## Searching crystals with the zinc-blende structure for a target Young's modulus

The target is a Young's modulus of 51.1 GPa, within 5.0 GPa. There are 11 crystals with the zinc-blende structure to choose from. Candidates are calculated one by one, using SevenNet-l3i5+D3(BJ) in SevenNet 0.13.0. We start from known values. Earlier calculations give the mean nearest-neighbour distance of all candidates, listed here.

\begin{tabular}{lr}
\hline
candidate & mean nearest-neighbour distance (Å) \\
\hline
BeSe & 2.216 \\
BAs & 2.067 \\
CdSe & 2.653 \\
GaN & 1.956 \\
InAs & 2.649 \\
GaAs & 2.461 \\
AlAs & 2.455 \\
HgSe & 2.681 \\
ZnO & 1.990 \\
ZnSe & 2.453 \\
InN & 2.176 \\
\hline
\end{tabular}

For crystals with the zinc-blende structure, earlier results link two properties. When the mean nearest-neighbour distance is larger, the Young's modulus is mostly lower. The search follows this trend.

Start with ZnSe. The calculation gives 57.9 GPa.

This lies above the target. A larger mean nearest-neighbour distance should help. GaAs is taken next, with a mean nearest-neighbour distance of 2.461 Å. The result is 72.5 GPa.

This step went the wrong way. GaAs was chosen for its mean nearest-neighbour distance, but the result moved away. The mean nearest-neighbour distance alone does not decide. The search continues. Since the value is too high, the next crystal needs a larger mean nearest-neighbour distance. CdSe has a mean nearest-neighbour distance of 2.653 Å. Its calculated value is 34.1 GPa.

Draw a straight line through the last two results. It reaches the target near a mean nearest-neighbour distance of 2.568 Å. The closest remaining candidate is InAs, with 2.649 Å. Its result is 54.1 GPa.

This crystal meets the target of 51.1 GPa. The search is complete.